Which of 9 crystals that contain cadmium has a maximum zone-centre phonon frequency without LO shift of 134.77 cm⁻¹, within 20.00 cm⁻¹? The maximum zone-centre phonon frequency without LO shift is calculated with MACE-MPA-0 in MACE, one candidate at a time.

The candidates and their mean nearest-neighbour distances, as obtained in earlier calculations, are as follows.

| candidate | mean nearest-neighbour distance (Å) |
|---|---|
| Mg3Cd4O7 (R3m) | 2.0941 |
| Mg2CdAu (Heusler) | 2.9223 |
| Cd7Sn (P4/mmm) | 3.1801 |
| Na2CdSnO4 (P-6m2) | 2.1289 |
| Cd3Ge3Te5S (Pmmm) | 2.9416 |
| La2CdMoO6 (R-3) | 2.1425 |
| CdSnPb (Fmmm) | 3.1151 |
| V3Cd8Pd (P4/mmm) | 2.9583 |
| In2CdGeAs4 (I-42m) | 2.5602 |

For crystals that contain cadmium, earlier results indicate that the maximum zone-centre phonon frequency without LO shift is mostly lower where the mean nearest-neighbour distance is larger. The choice of candidates follows this trend.

For La2CdMoO6, the first candidate, the maximum zone-centre phonon frequency without LO shift comes out at 636.37 cm⁻¹.

Since the value is above the target, the next candidate has a larger mean nearest-neighbour distance: Cd7Sn at 3.1801 Å, giving 107.01 cm⁻¹.

From a straight line through the last two points, the target lies at a mean nearest-neighbour distance of about 3.1257 Å, so CdSnPb, the nearest remaining candidate at 3.1151 Å, is next and gives 141.96 cm⁻¹.

This crystal fits the requirement within the tolerance, which completes the search after three runs.